The strain along [001] under uniaxial stress is sought at which TiNbSi4 (F222) has a mean nearest-neighbour distance of 2.5931 Å (tolerance 0.0020 Å). Runs are done with SevenNet-l3i5 in SevenNet. No settings other than -1.5, -0.75, 0, +0.75 and +1.5 % can be run.

Run 1 at 0 %: 2.5693 Å. The result so far is too low, and stretching a crystal usually moves its atoms apart. On that basis the search continues with +0.75 %, which returns 2.5816 Å. A straight line through the two latest points meets the target near +1.45 %, so +1.5 % is chosen. Result: 2.5940 Å. The search ends here, since the result is close enough to the target. Total: three runs.